This section determines the strain along [0001] under uniaxial stress at which Cd2TeSe (R-3m) attains a mean nearest-neighbour distance of 2.8818 Å, with a tolerance of 0.0004 Å. All runs use PBEsol in VASP. Calculations can be run only at the settings -1.2, 0, +1.2 and +2.4 %.

Starting at 0 %, we obtain 2.8789 Å.

The current value is too low. Since stretching a crystal usually moves its atoms apart, the setting should move accordingly. The next run uses +1.2 %. Its value is 2.8818 Å.

With this result the target is met within the tolerance. In total the search took two runs.